### Search among crystals of three elements for a specified density

A density of 7.79 g/cm³, to within 0.20 g/cm³, is sought among 13 crystals of three elements. One candidate at a time is calculated with PET-OMat-S in UPET.

The candidates are listed below together with their known mean atomic mass.

| candidate | mean atomic mass (u) |
|---|---|
| Si6GeC5 (C2) | 25.1 |
| SiPbBi2 (R3m) | 163.3 |
| FeCoP (P-62m) | 48.6 |
| GaBiO3 (R3c) | 65.3 |
| LiRh2As (Heusler) | 71.9 |
| Sr3Rh2S7 (I4/mmm) | 57.8 |
| ZrNbCu2 (Amm2) | 77.8 |
| Al2In3Sb5 (I-4m2) | 100.7 |
| Na4IrO4 (I4/m) | 38.7 |
| AlGa3Sb4 (Cc) | 90.4 |
| TiNbO4 (Cm) | 34.1 |
| LaFe2P2 (I4/mmm) | 62.5 |
| Hg5SeS4 (I-4m2) | 121.0 |

Earlier results for crystals of three elements show that a higher mean atomic mass mostly goes with a higher density. This is used to guide the choice of candidates.

For FeCoP, the first candidate, a density of 7.38 g/cm³ is calculated. The value falls short of the target. Next, Sr3Rh2S7 is chosen for its higher mean atomic mass (57.8 u), and 4.40 g/cm³ is obtained. With Sr3Rh2S7, the distance to the target increases, so the mean atomic mass cannot be the only relevant quantity. The search is carried on. As the value lies below the target, Hg5SeS4 is selected, having a higher mean atomic mass of 121.0 u. It gives 7.25 g/cm³. Since the result is too low, a higher mean atomic mass is required. The candidate SiPbBi2 (163.3 u) gives 7.68 g/cm³. The target, 7.79 g/cm³, is met by this crystal, which is therefore the one sought.